The question is at which pressure the heat capacity at 300 K of Al (fcc) comes to 23.47 J/(K·mol of atoms), within 0.07 J/(K·mol of atoms). It is settled by PET-OMAD-S calculations run in UPET. We can run at 0, 3, 6 and 12 GPa, nothing in between.

At 6 GPa the result is 22.74 J/(K·mol of atoms). The result lies below the target, so a second run at 0 GPa is needed to find the direction. It gives 23.42 J/(K·mol of atoms). Target reached within the tolerance after two runs, so no further runs are needed.